**Search over strain along [0001] under uniaxial stress for a chosen minimum optical phonon frequency of ScInN2 (R-3m)**

This search sought the strain along [0001] under uniaxial stress giving ScInN2 (R-3m) a minimum optical phonon frequency of 153 cm⁻¹, within 1 cm⁻¹. All runs used PBEsol with VASP. Runs were possible only at -4.5, -3, -1.5 and 0 %.

At 0 %, the first run gave 133 cm⁻¹. Run 1, at the end of the range, fell short of the target. The search therefore continued on the one remaining side with -1.5 %, which gave 140 cm⁻¹. A linear estimate from the last two runs put the target near -4.3 %. The run at -4.5 %, the closest setting available, gave 153 cm⁻¹. The tolerance was met at this point, and the search for 153 cm⁻¹ was complete.